The question here is which pressure gives Mg2FeH6 (Fm-3m) a minimum direct gap of 2.61 eV, within 0.01 eV. It is answered by a series of r2SCAN calculations in VASP. Calculations are available only at the settings 0, 5, 10 and 20 GPa.

At 0 GPa, the first calculation yields 2.45 eV. The result of the first run, made at an end of the range, is too low. Only settings on one side are left, and 5 GPa comes next, giving 2.49 eV.

A straight line fitted to the previous two runs crosses the target at about 20.0 GPa. The next calculation uses the closest available setting, 20 GPa, and yields 2.61 eV. That result is within the tolerance, and the search is complete after three runs.

All of the runs described so far are collected in the following table in the order in which they were made.

| pressure (GPa) | minimum direct gap (eV) |
|---|---|
| 0 | 2.45 |
| 5 | 2.49 |
| 20 | 2.61 |